Lattice parameter a of Al4Te2SeS (P3m1) as a function of pressure

This experiment determines, with LDA in GPAW 26.7.0, the pressure at which Al4Te2SeS (P3m1) has a lattice parameter a within 0.002 Å of 3.816 Å. Calculations can be carried out at the following settings only: 0, 0.5, 1 and 2 GPa.

The first run is made at 0 GPa and gives 3.828 Å. At this stage the result is too high, and pressure usually shortens the lattice parameters. Setting 1 GPa is therefore run next. It gives 3.806 Å. A straight line through the last two runs reaches the target at about 0.55 GPa. The nearest available setting is 0.5 GPa, which gives 3.817 Å. The value is within the tolerance, which ends the search after three runs.

The runs described above are listed below in the order in which they were carried out.

```
pressure (GPa)	a (Å)
0	3.828
1	3.806
0.5	3.817
```